# Finding the biaxial strain in the (010) plane that gives NbV (Cmmm) a chosen Fermi velocity

The question was at which biaxial strain in the (010) plane the Fermi velocity of NbV (Cmmm) reached 3.886 ×10⁵ m/s, within 0.030 ×10⁵ m/s. We answered it with PBE calculations in CP2K. We could run the calculations at -2.4, -1.2, 0, +1.2 and +2.4 % and at no other settings.

A first run at 0 % came out at 4.053 ×10⁵ m/s. That was too high. One run did not show which way to go, so we tried -2.4 %. It gave 4.340 ×10⁵ m/s.

We drew a straight line through the last two results. It hit the target near +1.4 %. We ran the closest setting, +1.2 %, and got 3.890 ×10⁵ m/s. The result was close enough to the target of 3.886 ×10⁵ m/s. The search ended after three runs.

For reference, every run is listed below in the order it was made.

| strain (%) | mean Fermi velocity (×10⁵ m/s) |
|---|---|
| 0 | 4.053 |
| -2.4 | 4.340 |
| 1.2 | 3.890 |